The target is a mean nearest-neighbour distance of 2.4237 Å for NiPtGe2 (P2_1/m), within 0.0005 Å. I varied the biaxial strain in the (001) plane and calculated each setting with PBE in SIESTA 5.4.2. The settings available to me are -1, -0.5, 0, +0.5 and +1 %, and nothing in between.

The first run, at 0 %, gives 2.4288 Å. Right now the value is too high. Since stretching a crystal usually moves its atoms apart, I moved to -1 %. The value there is 2.4240 Å. That is close enough to the target of 2.4237 Å, and I stopped there.